Locating a prescribed minimum direct gap among crystals that contain magnesium

The aim of this search is to find which of 11 crystals that contain magnesium has a minimum direct gap of 4.276 eV, within 0.100 eV. The minimum direct gap is calculated for one candidate at a time with r2SCAN in the unnamed plane-wave code. For each candidate, the mean nearest-neighbour distance has been determined in earlier calculations. These values are as follows.

| candidate | structure | mean nearest-neighbour distance (Å) |
|---|---|---|
| Mg2GeSnS6 | R3 | 2.45 |
| Mg8SiGe2Sn | I4/mmm | 2.77 |
| MgC2 | C2/m | 1.57 |
| MgHfO3 | P4mm | 2.01 |
| MgGaInO4 | Imma | 2.02 |
| BaMg2Hg3O6 | C2/m | 2.06 |
| Mg3SeS2 | Imm2 | 2.47 |
| MgO | zinc blende | 1.98 |
| MgHfN2 | R-3m | 2.22 |
| MgSnPb2Te4 | P2/m | 3.12 |
| MgSiO3 | R3c | 1.80 |

The choice among the candidates draws on earlier results for crystals that contain magnesium, in which those with a larger mean nearest-neighbour distance mostly have a smaller minimum direct gap. The first candidate is MgHfO3, whose minimum direct gap comes out as 3.026 eV. The result lies below the target. Accordingly, MgSiO3 was selected, whose mean nearest-neighbour distance of 1.80 Å is smaller. Its calculation yielded 6.516 eV. A linear estimate from the last two results suggests a mean nearest-neighbour distance of roughly 1.93 Å. The closest remaining candidate is MgO, with 1.98 Å, whose calculation yielded 4.335 eV. As this agrees with the target of 4.276 eV, the crystal in question is the one sought, found after three runs.